## Finding the pressure that gives InNi2Sb (Immm) a chosen lattice parameter a

We want to know at which pressure the lattice parameter a of InNi2Sb (Immm) comes to 4.4479 Å, allowing a deviation of 0.0060 Å. Calculations with PET-OMat-S in UPET 0.3.1 give the answer. Keep in mind that the settings are fixed in advance. Only 0, 2, 4, 6 and 8 GPa can be used.

At 8 GPa, the first run gives a value of 4.4228 Å. We know that pressure usually shortens the lattice parameters. With the current value too low, this points to 4 GPa as the next setting, which gives 4.4778 Å. A linear estimate from the last two runs puts the target near 6.2 GPa. The nearest setting we can use is 6 GPa. It gives 4.4439 Å. This meets the tolerance, and the search finishes.